The task is to find which of 10 crystals with the cubic perovskite structure has a bulk modulus of 203.45 GPa, within 6.00 GPa. The bulk modulus is computed with MACE-MPA-0 in MACE 0.3.16, one candidate at a time.

For each candidate we already have the mean nearest-neighbour distance from previous calculations, as listed here:

| candidate | mean nearest-neighbour distance (Å) |
|---|---|
| KNbO3 | 2.20 |
| MgTaO3 | 2.16 |
| AlRuO3 | 1.98 |
| ScPbO3 | 2.24 |
| KMnF3 | 2.32 |
| ScInO3 | 2.22 |
| CsHgCl3 | 2.93 |
| SiPbO3 | 2.04 |
| RbAsO3 | 2.13 |
| YBO3 | 1.90 |

Earlier results for crystals with the cubic perovskite structure show that those with a larger mean nearest-neighbour distance mostly have a lower bulk modulus. We use this to guide the choice of the next candidate.

Run 1: CsHgCl3, giving 29.81 GPa. That is below the target, so the next candidate should have a smaller mean nearest-neighbour distance: MgTaO3, whose mean nearest-neighbour distance is 2.16 Å. It gives 206.48 GPa. This is close enough to the target, and the search among the candidates ends here after two runs.